Target: a volume per atom of 12.589 Å³ ± 0.030 Å³ for Nd2CuO4 (I4/mmm), by adjusting the biaxial strain in the (001) plane. Calculations: PBEsol, VASP. Only the settings -1.5, -0.75, 0, +0.75 and +1.5 % are available for runs.

The search begins at 0 %, with a result of 12.733 Å³.

The current result is too high, and stretching a crystal usually gives it more volume. The search therefore moves to -0.75 % and obtains 12.602 Å³.

The result lies within the tolerance, and the search ends after two runs.